Finding the share of Se replaced by S that gives ZnSe (zinc blende) its desired band gap

At which share of Se replaced by S does the band gap of ZnSe (zinc blende) reach 2.741 eV, within 0.050 eV? Calculations with HSE06@PBE in GPAW are used to answer this question. The geometries were not optimised in these calculations but taken from an earlier relaxation with PBEsol. Calculations are available only at the following settings: 0, 25, 50, 75 and 100 %.

Starting at 100 % gives a value of 3.398 eV.

Since the first run already used an extreme setting and its result came out too high, there was no choice about the direction of the next step. That step was 50 %, with a result of 2.733 eV. This satisfies the requirement. The setting 50 % gives 2.733 eV, close enough to 2.741 eV, after two runs.